# Search over thickness of a film with (10-10) faces for a set surface energy of BN (wurtzite)

The task is to find the thickness of a film with (10-10) faces for which the surface energy of BN (wurtzite) equals 2.286 J/m², allowing 0.001 J/m². Runs are done with PBEsol in Quantum ESPRESSO. Calculations are limited to the settings 6.6, 8.8, 11 and 13.2 Å.

Run 1, at 8.8 Å, gives 2.273 J/m². Too low so far, and one run does not show which way to move. Second run at 11 Å: 2.284 J/m². Not there yet, though the trend is right. The run at 13.2 Å gives 2.286 J/m². Inside the tolerance, so search finished. Total: three runs.